# Finding the pressure that gives Al4P2TeSe (Fmm2) the wanted lattice parameter b

For Al4P2TeSe (Fmm2), I'm looking for the pressure that gives a lattice parameter b of 9.3261 Å ± 0.0200 Å, using LDA in CP2K. The settings we could run are 0, 1.5, 3 and 6 GPa. Nothing in between was computed.

Run 1 at 6 GPa comes out at 9.1654 Å. The value so far is too low. Since pressure usually shortens the lattice parameters, the next run goes to 1.5 GPa, which gives 9.4137 Å. A linear estimate gives about 3.1 GPa. The closest available setting is 3 GPa, with 9.3251 Å. That meets the target of 9.3261 Å within the tolerance. The search is finished.